The aim of this part was to find the biaxial strain in the (010) plane at which the density of Sc3Ir2RuP3 (Amm2) reached 8.70 g/cm³, within 0.02 g/cm³. To answer this, calculations were run with PET-OMAD-S in UPET 0.3.1. For this question, the available settings were -2, -1, 0, +1 and +2 %, and each run used one of these values.

A first run was made at 0 %. It gave 8.94 g/cm³.

At this point the value was too high. From physics, stretching a crystal usually lowers its density. Following this, +1 % was run next and gave 8.83 g/cm³.

A straight line through the last two runs reached the target at about +2.2 %. The nearest available setting was +2 %, which gave 8.71 g/cm³.

This met the target of 8.70 g/cm³ within the tolerance, so the search was complete.

The table below gives every run that was made, in the order in which it was done.

```
strain (%),density (g/cm³)
0,8.94
1,8.83
2,8.71
```